The strain along [010] under uniaxial stress is varied for ScGaB2N4 (Amm2). The aim is a volume per atom of 8.92 Å³, with a tolerance of 0.01 Å³. VASP computes each run with PBEsol. Only the following settings can be computed: -0.5, 0, +0.5 and +1 %.

A run at 0 % comes first. It returns 8.95 Å³.

The value so far is too high. We know that stretching a crystal usually gives it more volume. The next setting is therefore -0.5 %. It gives 8.92 Å³.

This is within the tolerance. The search ends.